### A search of point defects in crystals that contain hafnium by change in volume per atom

I used PBE in SIESTA to find which of 11 point defects in crystals that contain hafnium reaches a change in volume per atom of -1.097 %. The tolerance was 0.100 %, and each run covered one candidate.

Earlier calculations give the distance to the site's neighbours of each candidate. Here they are:

| candidate | crystal structure | defect | mean distance to neighbours (Å) |
|---|---|---|---|
| HfNbCN | R3m | 25% Zr | 2.30 |
| HfO2 | P2_1/c | 25% Nb | 2.14 |
| HfSn3O8 | P2/m | 12.5% N | 2.16 |
| HfMoN2 | P-6m2 | 25% C | 2.22 |
| HfSnPb2O6 | Amm2 | 16.7% N | 2.19 |
| Hf4N3 | I4/mmm | 16.7% P | 2.47 |
| HfZnCu2S4 | I-4 | Co-doped, cell of 32 atoms | 2.28 |
| ZrHf2C3 | P2/m | 16.7% B | 2.39 |
| HfWO5 | Pm | 20% N, +2% biaxial strain in the (100) plane | 2.01 |
| BaHfGe2Cl | Cc | 12.5% Sn | 2.90 |
| ZrHfGe2S8 | P422 | 6.25% N | 1.93 |

Among point defects in crystals that contain hafnium, a larger distance to the site's neighbours mostly goes with a larger change in volume per atom. That is what earlier results show. It guided my choice here.

HfNbCN with 25% Zr came first. Its change in volume per atom is 0.363 %. That is too high. So the next candidate has a smaller distance to the site's neighbours: HfO2 with 25% Nb, at 2.14 Å. It gives -1.110 %. So this is the crystal that meets -1.097 %.